The exercise asked which of 9 crystals with the Heusler structure that contain rhodium had a minimum optical phonon frequency of 164.15 cm⁻¹, within 2.00 cm⁻¹. The minimum optical phonon frequency was calculated with PET-OMat-S in UPET, one candidate at a time.

From earlier calculations, the mean nearest-neighbour distance was available for all candidates, as shown here.

```
candidate  mean nearest-neighbour distance (Å)
Al2CuRh                                 2.5950
LuMnRh2                                 2.7662
LiAl2Rh                                 2.6111
MnRh2Ge                                 2.6291
Cd2AgRh                                 2.8580
MnRh2Sn                                 2.7247
TiMnRh2                                 2.6597
LiRh2As                                 2.5676
Al2NiRh                                 2.5589
```

For crystals with the Heusler structure that contain rhodium, earlier results indicated that a larger mean nearest-neighbour distance mostly went with a lower minimum optical phonon frequency. We used this to choose among the candidates.

The search started with Cd2AgRh. Its minimum optical phonon frequency was 98.68 cm⁻¹.

The last value fell short of the target, so MnRh2Ge, with its smaller mean nearest-neighbour distance of 2.6291 Å, was calculated next, giving 148.85 cm⁻¹.

Drawing a straight line through the last two results, we estimated that the target lay at a mean nearest-neighbour distance of about 2.5593 Å. The closest remaining candidate was Al2NiRh (2.5589 Å), which gave 164.33 cm⁻¹.

This crystal met the target within the tolerance, and the search ended after three runs.